In this example we ask which of 8 crystals of the WC type has a density of states near the Fermi level of 1.11 states/eV per atom, within 0.04 states/eV per atom. The density of states near the Fermi level is calculated for one candidate at a time, using PBE in the unnamed code.

The table below gives the mean atomic mass of each candidate, which is known in advance.

```
candidate  mean atomic mass (u)
InN                       64.41
MgIn                      69.56
CrN                       33.00
ZnIn                      90.10
AlAg                      67.43
AlCu                      45.26
CoW                      121.39
ErLu                     171.12
```

For crystals of the WC type, earlier results suggest a simple rule: where the mean atomic mass is higher, the density of states near the Fermi level is mostly higher as well. We let this rule guide the search.

A first calculation is made for MgIn. The result is 0.44 states/eV per atom. The result lies below the target. We therefore turn to CoW, which has a higher mean atomic mass of 121.39 u, and obtain 1.01 states/eV per atom. Since the value is too low, the next candidate should have a higher mean atomic mass. We take ErLu (171.12 u) and find 4.42 states/eV per atom. After three runs, the search can be brought to a close. The results so far, read together with the guiding rule, place the mean atomic mass of the wanted crystal between 121.39 u and 171.12 u. None of the candidates not yet tried lies in this interval. The nearest value obtained was that of CoW, at 1.01 states/eV per atom.